To identify a crystal with a density of states near the Fermi level of 0.54 states/eV per atom (tolerance 0.02 states/eV per atom) among 10 films that contain tantalum, candidates were calculated sequentially with PBE in CP2K. Values of mean nearest-neighbour distance for each candidate, from earlier calculations, are listed below.

```
candidate          crystal structure                     film  mean nearest-neighbour distance (Å)
TaNb2W3(100)                       –  10 Å, Ta at the surface                               2.7091
TiTaSiGe(100)                 Pmn2_1                    5.2 Å                               2.5346
TaWN2(010)                    Pmc2_1                    5.8 Å                               2.1129
Ta2MoN3(11-20)                     –   9 Å, Mo at the surface                               2.1512
TaNbMo2(110)                 Heusler                    9.0 Å                               2.7334
TaNbC2(110)                   P4/mmm                    8.9 Å                               2.1376
Ta3Mo3C2N4(10-10)                  –    8 Å, C at the surface                               2.1314
Ta2VC3(110)                        –    9 Å, V at the surface                               2.1059
TaNbAsP(100)                    Imm2                   11.8 Å                               2.5148
TaMoN2(10-10)                      –    8 Å, N at the surface                               2.1304
```

Among films that contain tantalum, a larger mean nearest-neighbour distance has mostly been found together with a higher density of states near the Fermi level in earlier results. This trend is used to select candidates.

1. TiTaSiGe(100) is calculated first and gives 0.92 states/eV per atom.
2. Above target. Next is TaNbC2(110), with a smaller mean nearest-neighbour distance (2.1376 Å). Result: 0.42 states/eV per atom.
3. Since the value is below the target, Ta2MoN3(11-20) is chosen next for its larger mean nearest-neighbour distance of 2.1512 Å. It yields 0.54 states/eV per atom.

This crystal is the one sought, and the search ends.